**Search among films that contain tungsten for a target surface energy**

The target was a surface energy of 1.44 J/m², within 0.04 J/m², among 11 films that contain tungsten. Calculations used PBE in GPAW, one candidate at a time. The table below records the mean nearest-neighbour distance of each candidate, taken from earlier calculations.

| candidate | crystal structure | film | mean nearest-neighbour distance (Å) |
|---|---|---|---|
| TaWO4(010) | Cmmm | 10.7 Å | 1.98 |
| TaNbWC3(010) | Imm2 | 8.9 Å | 2.14 |
| W2MoSi3Ge3(010) | Cm | 4.6 Å | 2.54 |
| Ta5WC6(010) | Cmmm | 6.7 Å | 2.16 |
| W3Si4Ge2(010) | Fmm2 | 6.9 Å | 2.55 |
| TiWO4(010) | Cmmm | 13.9 Å | 1.96 |
| WO2(100) | rutile | 12.5 Å | 1.95 |
| IrW(001) | Pmma | 4.9 Å | 2.67 |
| Nb2W2Mo(100) | C2/m | 13.2 Å | 2.66 |
| WSiGe(010) | Fmm2 | 7.0 Å | 2.55 |
| PdWSi(001) | Pnma | 11.2 Å | 2.46 |

Earlier results for films that contain tungsten showed that those with a larger mean nearest-neighbour distance mostly had a higher surface energy. This trend guided the choice of candidates.

For Ta5WC6(010), the first candidate, the result was 1.51 J/m². Above target, so the search moved to a smaller mean nearest-neighbour distance: TaNbWC3(010) (2.14 Å) gave 1.42 J/m². It matched 1.44 J/m² within the tolerance, which identified it as the crystal looked for. The search took two runs.